## Crystal selection by Debye temperature among crystals that contain arsenic

The question is which of 8 crystals that contain arsenic has a Debye temperature equal to 313.03 K to within 10.00 K. Candidates are calculated one after another with PBE+D3(BJ), using CP2K. Values of mean nearest-neighbour distance for all candidates are available from earlier calculations and are given in the table.

| candidate | structure | mean nearest-neighbour distance (Å) |
|---|---|---|
| InBSbAs | R3m | 2.28 |
| Al3AsP2 | P3m1 | 2.38 |
| InAs | zinc blende | 2.65 |
| Ga2In2Sb3As | R3m | 2.66 |
| Al3Ga3Sb3As2P | P31m | 2.48 |
| Cd2AsCl | R3m | 2.63 |
| Al4AsP3 | Amm2 | 2.37 |
| In4AsP3 | P-43m | 2.58 |

The choice is guided by earlier results for crystals that contain arsenic: in these, the Debye temperature is mostly lower where the mean nearest-neighbour distance is larger.

Candidate 1: Al4AsP3. Calculated Debye temperature: 496.61 K. The value is too high. In4AsP3, with its larger mean nearest-neighbour distance of 2.58 Å, is calculated next and yields 273.44 K. The value is too low. Al3Ga3Sb3As2P, with its smaller mean nearest-neighbour distance of 2.48 Å, is calculated next and yields 315.70 K. This is the crystal that was looked for. No further candidates are examined.